Matching a desired effective electron mass within a set of crystals that contain gallium

Among 11 crystals that contain gallium, I looked for one with an effective electron mass of 0.59 mₑ within 0.02 mₑ, calculating the effective electron mass with PBE in Quantum ESPRESSO 7.5 for one candidate at a time. Table 1 lists the minimum direct gap of each candidate, taken from earlier calculations.

| candidate | minimum direct gap (eV) |
|---|---|
| SrLi3GaTe4 (P-43m) | 0.7 |
| Al2Ga2SiO8 (C2/m) | 3.2 |
| Al5GaSb2As4 (P1) | 0.8 |
| YAl3Ga2N6 (P3m1) | 2.2 |
| YScGa4N6 (Cm) | 2.6 |
| AlGaBN3 (C222_1) | 3.5 |
| Ga2InBiO6 (R3) | 2.5 |
| BaLiGaF6 (P312) | 6.2 |
| Y2GaN3 (P3m1) | 0.9 |
| LaGa2BO6 (R32) | 1.5 |
| Al2GaInO6 (P-3m1) | 2.6 |

Earlier results for crystals that contain gallium show that those with a larger minimum direct gap mostly have a larger effective electron mass. I used this trend to guide the choice of candidates.

I began with YAl3Ga2N6 and found an effective electron mass of 0.24 mₑ. With the result too low, I selected BaLiGaF6, which has a larger minimum direct gap of 6.2 eV. It yielded 0.60 mₑ. The crystal thus meets the criterion, and the search was complete after two runs.